This search fixes the share of Sb replaced by As for which Al4Sb3P (P-43m) reaches a volume per atom of 25.857 Å³, give or take 0.200 Å³. Calculations: PBE, VASP. The setup allows runs at 0, 33.3, 66.7 and 100 % and at no other settings.

Starting point 0 %. Result: 27.610 Å³.

The value from the first run, at an end of the range, is too high. The search therefore continues on the remaining side with 33.3 %, and the result is 25.965 Å³. This meets the target of 25.857 Å³, so no further runs are needed.